# Selecting among crystals of three elements by shear modulus

The search asks which of 11 crystals of three elements has a shear modulus of 81.2 GPa, within 3.0 GPa. The shear modulus is calculated with PET-OMat-S in UPET, one candidate at a time. The following table lists the candidates together with their mean nearest-neighbour distance, which earlier calculations had already provided.

```
candidate,structure,mean nearest-neighbour distance (Å)
CaZrAl8,C2/m,2.75
Al4AuPt,Cccm,2.65
ZnCr3N,Pm-3m,2.08
Si5Ge5Pb2,P3m1,2.46
Li2ZrTi,Imma,2.92
LiCu4S4,P-3m1,2.27
Cd5Te2S3,I-4m2,2.67
Ta3Nb4N7,I4/mmm,2.20
TiPN3,Amm2,1.71
HfNiSi4,R-3m,2.39
Si3Sn4Pb,Cm,2.67
```

Among crystals of three elements, earlier results indicate that a larger mean nearest-neighbour distance mostly goes with a lower shear modulus, so the search was steered by the mean nearest-neighbour distance of each candidate.

1. The search begins with Si3Sn4Pb, and the calculation gives 26.5 GPa.
2. Being below the target, this calls for a smaller mean nearest-neighbour distance. The next candidate is therefore ZnCr3N, whose mean nearest-neighbour distance of 2.08 Å leads to 81.0 GPa.

That result matches the target of 81.2 GPa, so this crystal is the one that was sought.